# Locating the wanted electron affinity among sheets that contain selenium

Which of 8 sheets that contain selenium has an electron affinity of 3.91 eV, within 0.05 eV? Candidates are calculated one at a time with vdW-DF-cx in SIESTA 5.4.2.

The following mean nearest-neighbour distances come from earlier calculations on the candidates.

| candidate | form | mean nearest-neighbour distance (Å) |
|---|---|---|
| GeSnSe4 | 2 layers | 2.650 |
| GeSe | single layer | 2.576 |
| Ge2SeS | single layer | 2.499 |
| GaInSe2 | 2 layers | 2.592 |
| MoTeSe | 2 layers | 2.624 |
| MgIn2Se4 | single layer | 2.602 |
| InSe | 3 layers | 2.678 |
| Bi2TeSe2 | single layer | 2.965 |

Among sheets that contain selenium, earlier results show that a larger mean nearest-neighbour distance mostly goes with a larger electron affinity. This guides the choice of candidates. GeSnSe4 comes first and gives 5.85 eV. To lower the result, Ge2SeS is tried, with a smaller mean nearest-neighbour distance of 2.499 Å. It gives 3.37 eV. From a straight line through the last two runs, the target lies near a mean nearest-neighbour distance of 2.532 Å. GeSe (2.576 Å) is nearest among the rest and gives 3.45 eV. The result lies below the target, so the search moves to a larger mean nearest-neighbour distance. MoTeSe, at 2.624 Å, gives 3.56 eV. The search ended without a match. Based on the results so far and the search rule, the wanted crystal should have a mean nearest-neighbour distance between 2.624 Å and 2.650 Å, but no untried candidate falls in that range. The closest result was that of MoTeSe, at 3.56 eV.